We want to find the biaxial strain in the (001) plane at which KHf2BiO6 (Amm2) has a volume per atom of 14.406 Å³, allowing a tolerance of 0.020 Å³. The calculations use PBE in VASP 6.6.1. Only the settings 0, +0.8, +1.6 and +2.4 % were available for the runs.

A first calculation at +0.8 % gives a value of 14.536 Å³. With the value too high, the choice of the next setting follows from the fact that stretching a crystal usually gives it more volume. Accordingly, 0 % is tried next, and it yields 14.401 Å³. This lies within the tolerance, which completes the search.